Sheets that contain hafnium: picking one by its ionisation energy

We search 13 sheets that contain hafnium for an ionisation energy of 6.108 eV, within 0.050 eV, calculating one candidate at a time with HSE06@PBE in GPAW. We take the crystal structures as relaxed beforehand with PBE+D3(BJ), and compute everything here on top of them. We know the band gap of every candidate from earlier calculations. The table shows them.

| candidate | form | band gap (eV) |
|---|---|---|
| ZrHfSe3S | 2 layers | 1.2 |
| HfSn3Se8 | 3 layers | 0.8 |
| HfS3 | 2 layers | 2.0 |
| Hf4Se5S3 | single layer | 1.5 |
| Hf2Se3S | 3 layers | 1.3 |
| Hf3TeSe5 | single layer | 1.1 |
| Zr3HfSe8 | 3 layers | 1.1 |
| ZrHf2Se4S2 | 2 layers | 1.3 |
| HfPtS4 | 3 layers | 1.5 |
| HfPt2Se6 | 2 layers | 1.1 |
| ZrHf2Se6 | 3 layers | 1.1 |
| HfS2 | 3 layers | 2.0 |
| Zr3HfS8 | single layer | 2.1 |

For sheets that contain hafnium, earlier results tell us something useful: when the band gap is larger, the ionisation energy is mostly higher too. So we let the band gap steer the search. The first candidate is Zr3HfSe8, which gives 5.908 eV. That lands too low. We choose Hf2Se3S, which has a larger band gap of 1.3 eV, and get 6.048 eV. Too low. We move to a larger band gap and take Hf4Se5S3, whose band gap is 1.5 eV. It gives 6.131 eV. That is the one we want, so we stop the search after three runs.